The question was at which pressure the density of MnFeNi6 (P4/mmm) reaches 8.65 g/cm³, within 0.02 g/cm³. It was answered by calculations with MEAM in LAMMPS 22 Jul 2025. Only 0, 2.5, 5 and 10 GPa are available as settings for these runs.

At 0 GPa, the first run gave 8.53 g/cm³. It is known that pressure raises the density. With the current value too low, the search was therefore moved to 5 GPa, where 8.76 g/cm³ was found. A linear estimate from the last two runs puts the target at about 2.6 GPa, so the nearest setting available, 2.5 GPa, was used next. It gave 8.65 g/cm³. This lies within the tolerance, and the search was stopped after three runs.

The table below gives every run mentioned above, in the sequence in which it was carried out.

```
pressure (GPa)  density (g/cm³)
0                          8.53
5                          8.76
2.5                        8.65
```